We seek the biaxial strain in the (0001) plane for which the calculated density of Na3LiS4 (P3m1) equals 2.064 g/cm³ within 0.006 g/cm³. All runs use PET-OMat-S in UPET. Runs can be carried out at -2, -1, 0, +1 and +2 %, and at no other setting.

The search starts at 0 %. The result there is 1.998 g/cm³. Result so far: too low. Physical basis for the next step: stretching a crystal usually lowers its density. Next setting: -2 %, giving 2.065 g/cm³. The target is reached within the tolerance after two runs, and the search ends here.